**Screening films with (010) faces for a given electron affinity**

This section describes a search among 10 films with (010) faces for an electron affinity of 4.163 eV, within a tolerance of 0.100 eV. Each candidate was calculated in turn with PBE as implemented in GPAW. The geometries entering these calculations come from a prior relaxation with r2SCAN.

The table below gives the band gap for each candidate, as obtained in earlier calculations.

```
candidate      crystal structure             film  band gap (eV)
MgPbS2(010)                 Pmmn           11.4 Å          1.591
CaCl2(010)                  Pnnm           13.0 Å          5.250
Al4GaAs5(010)                 Cm            6.0 Å          0.386
Au2O3(010)                  Fdd2            9.6 Å          0.271
Ta2O5(010)                  Cmmm           19.7 Å          0.800
SiGe3(010)                  Imm2  6.5 Å, H-capped          0.886
Ga3Sb2As(010)               Imm2           19.0 Å          0.317
Zn2SnO4(010)                Pbam            4.9 Å          1.663
CaC2(010)                   C2/c            8.2 Å          2.118
RbO(010)                    Immm           11.9 Å          1.088
```

For films with (010) faces, earlier results indicate that the electron affinity is mostly smaller where the band gap is larger. The choice of candidates follows this trend.

A first calculation for Au2O3(010) gives 5.773 eV. This is too high, so the next candidate should have a larger band gap. We chose CaC2(010), with a band gap of 2.118 eV, which gives 3.196 eV. The linear estimate based on the last two results is a band gap of about 1.425 eV. We therefore calculated MgPbS2(010), whose band gap of 1.591 eV is the closest among those left, and obtained 3.067 eV. The rule of thumb fails for MgPbS2(010), whose result lies further from the target. The band gap alone does not determine the outcome, so we proceed with further candidates. Since the result is too low, we moved to a smaller band gap and calculated Ga3Sb2As(010) (0.317 eV), obtaining 4.222 eV. With this result, the crystal is identified after four runs.